We search among 13 crystals that contain silicon for one with a density of 6.123 g/cm³ within 0.200 g/cm³, computing one candidate at a time with PBEsol in VASP.

For each candidate we already know the mean atomic mass, given below:

```
candidate    structure  mean atomic mass (u)
Ni2Ru2SiGe3         Pm                    71
TaSi4C5            R3m                    35
W2MoSi6           C222                    70
BaCaSi4         C222_1                    48
NiCuSi2         Pmn2_1                    45
Si2GeSnC2         P3m1                    45
NbCrSiC            R3m                    46
TaW3Si6Ge2          Cm                    87
Ni6Pd2Si7Ge         Pm                    52
HfSi2SnO8        I-4m2                    40
SiGeSn2           Fmm2                    85
Ta3Pd8Si         P-6m2                   119
Co2PtRuSi8      P4/mmm                    53
```

For crystals that contain silicon, earlier results link a higher mean atomic mass with a higher density in most cases. The next choice relies on this. We start with SiGeSn2. The calculation gives 6.380 g/cm³. To lower the result, we pick Ni2Ru2SiGe3, whose mean atomic mass is lower at 71 u. The calculation gives 8.700 g/cm³. For Ni2Ru2SiGe3 the value moves the wrong way. The mean atomic mass guides the search only in part, and we continue. To lower the result, we pick NbCrSiC, whose mean atomic mass is lower at 46 u. The calculation gives 6.300 g/cm³. With its value inside the tolerance around the target of 6.123 g/cm³, this crystal completes the search after three runs.